Ba2HfTiO6 (P4/mmm): finding the pressure that gives a chosen minimum direct gap

The target is a minimum direct gap of 3.960 eV for Ba2HfTiO6 (P4/mmm), to within 0.010 eV. Runs with HSEsol in VASP 6.6.1 at different values of the pressure are used to locate it. The crystal structures used here had been relaxed beforehand with PBE. The available settings for this search are 0, 3, 6, 9 and 12 GPa, so the answer has to be taken from these alone.

The initial setting is 0 GPa, and it gives 3.744 eV. With the first run at the extreme setting and its value too low, there is no room to move outward. The search proceeds with 6 GPa and obtains 3.860 eV. A straight line through the last two runs reaches the target at about 11.2 GPa. The nearest available setting is 12 GPa, which gives 3.954 eV. The result is close enough to the target of 3.960 eV, and the search stops after three runs.

All runs discussed so far are summarized in the following table, listed in the sequence in which they were carried out.

```
pressure (GPa)  minimum direct gap (eV)
0                                 3.744
6                                 3.860
12                                3.954
```